## Finding a given Fermi velocity among crystals of two elements

The target is a Fermi velocity of 9.01 ×10⁵ m/s, within 0.20 ×10⁵ m/s, among 10 crystals of two elements. Each candidate's Fermi velocity is calculated in turn with r2SCAN+SOC in VASP 6.6.1. Before these calculations, the structures were relaxed with r2SCAN, a different method. Each candidate's mean atomic mass is known beforehand and listed here.

| candidate | structure | mean atomic mass (u) |
|---|---|---|
| YO | rock salt | 52.5 |
| BePd | CsCl type | 57.7 |
| YSe | rock salt | 83.9 |
| NbN | rock salt | 53.5 |
| Ta3Nb | Cmmm | 158.9 |
| YS | rock salt | 60.5 |
| LaIn | CsCl type | 126.9 |
| WMo3 | Cmmm | 117.9 |
| YTe | rock salt | 108.3 |
| LaAg | CsCl type | 123.4 |

Earlier results for crystals of two elements show that those with a higher mean atomic mass mostly have a lower Fermi velocity. I used this to choose the candidates.

The search begins with YTe, whose Fermi velocity is 7.95 ×10⁵ m/s.

Since the value is too low, the next choice is YSe, whose mean atomic mass is lower at 83.9 u. The result is 8.58 ×10⁵ m/s.

The linear estimate from the last two results is a mean atomic mass of about 67.2 u. The closest remaining candidate is YS, at 60.5 u, giving 9.02 ×10⁵ m/s.

So this crystal is the one that was wanted, and no further candidates need to be checked.